### Pressure and the lattice parameter a of CoNi2PdSi8 (Cm)

At which pressure does the lattice parameter a of CoNi2PdSi8 (Cm) come to 12.671 Å, within a tolerance of 0.008 Å? This is established through calculations with PBEsol using SIESTA. For this purpose, computations are limited to the values 0, 1.5, 3 and 6 GPa.

A first calculation is carried out at 0 GPa and returns 12.817 Å. The result so far is too high. The relation that pressure usually shortens the lattice parameters determines the side on which the search continues, and the calculation at 1.5 GPa yields 12.779 Å. A linear estimate based on the last two results places the target near 5.8 GPa. The run is therefore made at 6 GPa, the closest available setting, and yields 12.667 Å. This agrees with the target within the tolerance, so no further calculation is required.